At which share of S replaced by Te does WS2 (P6_3/mmc) have a lattice parameter a of 3.3224 Å, within 0.0200 Å? Calculations with rVV10 in the unnamed plane-wave code provide the answer. Runs exist for 0, 37.5, 62.5, 75 and 100 % and for no other settings, so the question has to be answered on this grid.

We start at 62.5 % and obtain 3.4221 Å. This value lies above the target. One run alone does not tell us in which direction to go, so we try 100 % next and obtain 3.5970 Å. The linear estimate from the last two runs is about 41 %. The nearest available setting is 37.5 %, and there the value is 3.3231 Å. This result is close enough to the target of 3.3224 Å, and the search stops after three runs.